For BaMg2P2 (P-3m1), the aim is a minimum direct gap of 1.702 eV, within 0.004 eV, and the quantity to be varied is the biaxial strain in the (0001) plane. The calculations were carried out at the LDA level in FLEUR MaX-R8.1. All structures had been relaxed beforehand at the PBEsol level. Calculations are, however, available only at 0, +0.75, +1.5 and +2.25 %, so the answer must be drawn from these settings alone.

At 0 %, the calculation yields 1.674 eV.

At the extreme setting tried first, the value came out too low. This leaves only the settings on one side of it, and of these +0.75 % is the next to be tried, yielding 1.704 eV.

As this is within the tolerance of the target, the search is complete, having required two runs in all.

Interpolation indicates that exactly 1.702 eV lies at about +0.700 %.